### Crystals that contain tellurium: screening by mean nearest-neighbour distance

Which of 13 crystals that contain tellurium has a mean nearest-neighbour distance of 2.80 Å, within 0.01 Å? The mean nearest-neighbour distance is calculated with Stillinger-Weber in LAMMPS, one candidate at a time.

For every candidate the mean atomic mass is available beforehand:

```
candidate        structure  mean atomic mass (u)
Cd6Te3SeS2            P31m                 100.0
Zn5TeS4              I-4m2                  58.3
ZnHg3Te2S2              Cm                 123.3
CdTe                   R3m                 120.0
Zn3CdTe4              P3m1                 102.4
Zn6Te2SeS3            Pmm2                  68.6
ZnCdTeSe        I2_12_12_1                  96.1
Cd3HgTe2Se2             Pm                 118.9
Cd3Hg3Te3Se2S           Cm                 126.0
HgCdTe2             P6_3mc                 142.1
Zn3Cd3Te2Se2S2          Pc                  84.2
Zn3HgTe2SeS             Cm                  95.4
Cd6TeSeS4             C222                  84.1
```

Among crystals that contain tellurium, a higher mean atomic mass has mostly gone with a larger mean nearest-neighbour distance in earlier results. The choice of the next candidate relies on this, within crystals that contain tellurium only.

The first candidate is Zn3HgTe2SeS, with a mean nearest-neighbour distance of 2.49 Å.

The next candidate, HgCdTe2, has a higher mean atomic mass of 142.1 u and gives 2.80 Å.

With this result the crystal meets the target of 2.80 Å, after two runs in all.